The task is to find, among 15 crystals that contain zinc, one with a formation energy of -2.231 eV/atom, to within 0.100 eV/atom. Each candidate is calculated separately with r2SCAN in VASP 6.6.1.

Values of the volume per atom for all candidates, known from earlier calculations, are given here.

\begin{tabular}{lr}
\hline
candidate & volume per atom (Å³) \\
\hline
CaZn5O6 (P3m1) & 12.73 \\
Mg2ZnO3 (I4/mmm) & 9.43 \\
Zn2AgBO4 (I-42m) & 10.43 \\
Zn6TeS5 (P31m) & 20.90 \\
CsZn4AsN2 (P4/mmm) & 17.53 \\
Zn4Se3S (Cc) & 21.89 \\
Y3Zn2Ag (P-3m1) & 23.08 \\
ZnSiN2 (R3m) & 10.48 \\
Zn3Sn3As4 (P-42m) & 25.56 \\
ZnBeO2 (I-42d) & 9.01 \\
ZnSnSeS (P4/mmm) & 21.65 \\
Zn3PbTe2Se2 (Pm) & 28.86 \\
MgZnO2 (P3m1) & 11.82 \\
Sc4ZnCdO8 (F-43m) & 12.57 \\
ZnCd2HgS4 (Pc) & 23.98 \\
\hline
\end{tabular}

For crystals that contain zinc, previous results suggest a simple guide: where the volume per atom is larger, the formation energy is mostly higher as well. The candidates are picked with this in mind.

We begin with ZnSnSeS. Its formation energy comes out as -0.406 eV/atom. Since the result lies above the target, we turn to a crystal with a smaller volume per atom. This is Mg2ZnO3, at 9.43 Å³, and it gives -2.548 eV/atom. A linear estimate from the last two results places the target near a volume per atom of 11.24 Å³. The closest remaining candidate is MgZnO2, at 11.82 Å³. It gives -2.297 eV/atom. The search ends with this crystal, after three runs.